The goal is to find, among 16 crystals of two elements, one with a formation energy of -0.6732 eV/atom ± 0.0700 eV/atom. Each candidate is calculated with PBEsol+D3(BJ) in GPAW.

The volume per atom of each candidate is known from earlier calculations:

```
candidate           volume per atom (Å³)
Mg3As2 (P-3m1)                     20.12
GeC (P3m1)                         11.82
RbN2 (I4/mmm)                      19.97
CsN2 (I4/mmm)                      23.81
ZnTe (P6_422)                      23.95
SrGa2 (P6/mmm)                     24.24
GeC (rock salt)                     9.99
BaN2 (I4/mmm)                      17.47
SiC (P6_3mc)                       10.22
AlP (zinc blende)                  20.06
MgAu2 (I4/mmm)                     16.60
AlSb (zinc blende)                 28.24
Ga4C (P-43m)                       15.45
GeC (zinc blende)                  11.83
Li2Ga (Cmcm)                       14.23
GeC (WC type)                      10.69
```

The choice of candidate follows a trend seen in earlier results for crystals of two elements: a larger volume per atom mostly comes with a lower formation energy. We start with AlP. Its formation energy comes out as -0.5134 eV/atom. Too high. The next candidate, Mg3As2, has a larger volume per atom of 20.12 Å³ and gives -0.6112 eV/atom. It is the crystal that was looked for, found after two runs.